**Crystals that contain selenium screened by Fermi velocity**

This search goes through 11 crystals that contain selenium to find a Fermi velocity of 2.77 ×10⁵ m/s, within 0.20 ×10⁵ m/s. One candidate is calculated at a time, using LDA in GPAW 26.7.0. The structures come from an earlier relaxation with PBE. For each candidate, the mean atomic mass is already available:

| candidate | mean atomic mass (u) |
|---|---|
| InAuSeS (R3m) | 106 |
| Mn2TeSe (P-6m2) | 79 |
| ZnHgSe2 (R-3m) | 106 |
| Cd2SeS (R-3m) | 84 |
| Mn2TeSe (P3m1) | 79 |
| HgSnSe2 (R-3m) | 119 |
| FeSe (NiAs type) | 67 |
| NaVSe2 (R-3m) | 58 |
| VSe (NiAs type) | 65 |
| GaAgTeSe (P4/mmm) | 96 |
| Cu2TeSe (P-6m2) | 83 |

Among crystals that contain selenium, a higher mean atomic mass mostly goes with a higher Fermi velocity, according to earlier results. The search uses this as a guide. ZnHgSe2 is calculated first. The result is 4.75 ×10⁵ m/s. That is too high, so the next candidate has a lower mean atomic mass: Cd2SeS, with 84 u. It gives 3.53 ×10⁵ m/s. A linear estimate through the last two points gives a mean atomic mass of about 70 u. The nearest candidate still untried is FeSe, at 67 u, and it gives 2.77 ×10⁵ m/s. This crystal is the one that was looked for, and the search ends after three runs.